How the pressure can be chosen to give Si2Ge (Imma) a required lattice parameter a

The task is to find the pressure at which Si2Ge (Imma) has a lattice parameter a of 3.8362 Å, allowing a deviation of 0.0040 Å. To do so, we perform calculations with LDA in CP2K. It should be kept in mind that runs are possible at 0, 1.5, 3, 4.5 and 6 GPa and at no other settings.

Our starting point is 0 GPa, which gives 3.8562 Å. The current value is too high. From physics we expect the following: pressure usually shortens the lattice parameters. Following this, we continue with 1.5 GPa and obtain 3.8355 Å. The result meets the target of 3.8362 Å within the tolerance, and no further runs are needed.